We seek the share of Zn replaced by Mg at which the formation energy of Zn5CdO6 (R3) equals -1.51 eV/atom to within 0.05 eV/atom. The calculations use MACE-MPA-0 as implemented in MACE. Runs are limited to 0, 20, 60, 80 and 100 %, and no intermediate settings are available.

The first run, at 20 %, gives -1.69 eV/atom. This is too low, and a single run does not show which way to go, so a second run is made at 0 %. It gives -1.49 eV/atom. The target value is thus reached within the tolerance, and the search ends at this point. Interpolated between the calculated points, -1.51 eV/atom is reached at about 2.0 %.